Which of 17 crystals of space group Amm2 has a density of 2.673 g/cm³, within 0.300 g/cm³? The density is calculated with optB88-vdW in SIESTA, one candidate at a time. Each candidate's mean atomic mass is already available. Here they are.

| candidate | mean atomic mass (u) |
|---|---|
| Tl2ICl | 142.78 |
| Sr5CaGeSnO2 | 70.15 |
| La2Cd3Pt3 | 150.04 |
| Na4Au2SbAs | 85.32 |
| Y2Mg3Zn5 | 57.76 |
| HfTi3Si8 | 45.56 |
| K4Bi2O5 | 59.49 |
| HfTiPb2S6 | 83.31 |
| Zr3HfSi8 | 56.40 |
| K4Sb2O5 | 43.63 |
| CrMoO6 | 30.49 |
| Al4AsP3 | 34.47 |
| TaNbS5 | 62.02 |
| Al4As3P | 45.46 |
| Y2Mg3Cd5 | 81.28 |
| Ga4AsP3 | 55.84 |
| La2Ag3Pt3 | 148.33 |

Previous results for crystals of space group Amm2 point to a simple pattern. Where the mean atomic mass is higher, the density is mostly higher as well, and the search follows that.

Candidate one is Tl2ICl, and it gives 6.464 g/cm³. The result is above the target. Moving to a lower mean atomic mass, we try HfTiPb2S6 (83.31 u), which gives 5.665 g/cm³. Too high, so the next pick has a lower mean atomic mass. That is Al4AsP3, at 34.47 u, and it comes out at 2.612 g/cm³. This crystal meets the target, so the search is done.